Target: a band gap of 2.67 eV, within 0.20 eV. The candidates are 15 crystals of space group P1. Their band gap is calculated one by one with PBEsol in VASP 6.6.1. Earlier calculations supply the volume per atom. The table gives it for every candidate.

```
candidate,volume per atom (Å³)
Zr3Si6Ge3N16,12.4
K2Li8TaNbO10,10.8
Y2ScAl5N8,10.5
NaLi3B4O8,10.4
K4Zn3CdO6,15.6
AlGa4InAs3P3,22.2
Ba3GeSnB6O16,12.2
Al10Sb5As4P,25.6
YAl2Ga2InN6,12.5
Al3GaTeSeS2,25.8
Sc2TeSeO,19.4
Si2SnS3O3,18.8
Al5Ga3As8,22.8
Ge6TeSe2S3,21.7
Al3PdPt3Ge,14.6
```

Earlier results for crystals of space group P1 show a trend. Those with a larger volume per atom mostly have a smaller band gap. This guides the choice. The rule applies only to crystals of space group P1.

The first candidate is K2Li8TaNbO10. Its band gap comes out at 4.09 eV. The result is above the target. So a crystal with a larger volume per atom comes next: Al3PdPt3Ge, at 14.6 Å³. It yields 0.00 eV. A straight line through the last two results puts the target at a volume per atom of about 12.1 Å³. Of the remaining candidates, Ba3GeSnB6O16 comes nearest, at 12.2 Å³. It gives 3.39 eV. A linear estimate from the last two results points to a volume per atom near 12.7 Å³. The closest candidate left is YAl2Ga2InN6, with 12.5 Å³. Its result is 1.89 eV. This lies below the target. The search moves to a smaller volume per atom. The candidate is Zr3Si6Ge3N16 (12.4 Å³), and it gives 2.79 eV. This is the crystal sought. The search is complete.